Goal: find the share of Ti replaced by V at which the lattice parameter a of TiS2 (rutile) reaches 5.70 Å, within 0.01 Å. Calculated with PBEsol in the unnamed code. We can compute at 0, 25, 50, 75 and 100 % and at no other settings.

First calculation at 100 % gives 5.66 Å. Too low at the first run, which sat at the edge of the settings. So we can only go one way. The next run uses 75 %. Result: 5.70 Å. This meets the target of 5.70 Å. Done after two runs.